Search among crystals of space group P-43m for a chosen bulk modulus

Among 12 crystals of space group P-43m, which has a bulk modulus of 54.5 GPa, within 7.0 GPa? To find out, we calculated the bulk modulus of one candidate at a time with MACE-MPA-0+D3(BJ) in MACE.

The following table lists the volume per atom of each candidate, taken from earlier calculations.

```
candidate    volume per atom (Å³)
GaIn3Sb4                     33.1
Ti4Co4SbAs3                  15.1
Ga3InSb4                     30.2
Hf3SiO8                      10.4
NaSrIn3P4                    27.4
Hf4Si3GeO16                  23.8
ZrTi3Ni4Ge4                  15.1
La4Pt4BiSb3                  25.9
SiGe3C4                      11.7
NbAg3Se4                     28.8
Ti4Co4Sb3As                  16.0
Si3GeC4                      10.7
```

For crystals of space group P-43m, earlier results indicate that the bulk modulus is mostly lower where the volume per atom is larger. The choice of candidates follows this trend.

1. For the first candidate, Hf4Si3GeO16, the calculation yields a bulk modulus of 104.7 GPa.
2. The value lies above the target. A crystal with a larger volume per atom is therefore next: NbAg3Se4, whose volume per atom is 28.8 Å³. It gives 27.2 GPa.
3. Fitting a straight line to the last two results gives a volume per atom of about 27.0 Å³ for the target. The next candidate is NaSrIn3P4 (27.4 Å³), the nearest one remaining, which gives 52.8 GPa.

The calculation for NaSrIn3P4 gives 52.8 GPa, which is close enough to 54.5 GPa. This took three runs in all.